Using VASP with PBEsol, I determine at which biaxial strain in the (001) plane the c-axis lattice thermal conductivity at 300 K of Mg4ZnO5 (I4/mmm) is 12.2 W/(m K), to within 0.2 W/(m K). The protocol allows runs at -1.2, 0, +1.2 and +2.4 % and at no other settings.

The first run, at 0 %, gives 15.3 W/(m K).

The value is above the target, and one run does not show the direction. A second run at +2.4 % gives 12.2 W/(m K). With this the target is met, and I close the search after two runs.